**Finding the isotropic strain that gives Ti (hcp) a chosen volume per atom**

For Ti (hcp), we want to find the isotropic strain at which the volume per atom comes to 17.9 Å³, within 0.3 Å³. We answer this with calculations using PBE in the unnamed code. Only the following settings are open to us for calculations: -1.02, 0, +2.37 and +4.31 %. Any answer must come from one of these.

The search starts at 0 %, where the result is 17.4 Å³. The value so far is too low. We know that a stretched lattice has more volume per atom, so the next setting should lie on the side this points to. We try +4.31 %, which gives 19.8 Å³. The target lies between the results at 0 % and +4.31 %, so the next run is at +2.37 %, which lies between them. It gives 18.7 Å³. Between 0 % and +2.37 % there is no further setting to try, and the target of 17.9 Å³ falls between their results. Since neither lies within the tolerance, no setting matches. Of the two, 0 % comes closest, giving 17.4 Å³. Joining the two results by a straight line, we would reach the target at about +0.9 %.